# Pressure required for a given volume per atom in ReMo3S8 (P-6m2)

Task: find the pressure at which ReMo3S8 (P-6m2) has a volume per atom of 17.143 Å³ (tolerance 0.070 Å³). Calculations are run with PBE+D3(BJ) in the unnamed code. Runs are possible only at the following settings: 0, 1.5, 3 and 6 GPa.

At 3 GPa, 16.355 Å³ is obtained. Result so far: too low. It is known that pressure lowers the volume per atom. Accordingly, 0 GPa was run next and gave 17.170 Å³.

This meets the target of 17.143 Å³ within the tolerance. No further runs were made. Interpolation between the runs puts the exact value of 17.143 Å³ at about 0.10 GPa.